One candidate at a time, calculations with PBE in GPAW determine the density of states near the Fermi level until one of 8 crystals of space group P4/mmm that contain oxygen gives 0.356 states/eV per atom within 0.004 states/eV per atom. Before these calculations, a relaxation with LDA fixed the crystal structures.

Each candidate comes with a known mean atomic mass, given below.

```json
[
  {"candidate": "Sr2TiNbO6", "mean atomic mass (u)": 41.20},
  {"candidate": "HfTaPb2O6", "mean atomic mass (u)": 86.98},
  {"candidate": "CaNbSO2", "mean atomic mass (u)": 39.41},
  {"candidate": "NbSnPb2O6", "mean atomic mass (u)": 72.20},
  {"candidate": "SrNbSO2", "mean atomic mass (u)": 48.92},
  {"candidate": "BaNbSO2", "mean atomic mass (u)": 58.86},
  {"candidate": "Sr2HfNbO6", "mean atomic mass (u)": 54.26},
  {"candidate": "La2TiRuO6", "mean atomic mass (u)": 52.28}
]
```

Earlier results for crystals of space group P4/mmm that contain oxygen show that those with a higher mean atomic mass mostly have a higher density of states near the Fermi level. This guides the choice of candidates.

Sr2HfNbO6 comes first and gives 0.250 states/eV per atom. Too low. A candidate with a higher mean atomic mass follows, namely HfTaPb2O6 at 86.98 u, and yields 0.357 states/eV per atom. The search ends here, after two runs, with this crystal as the answer.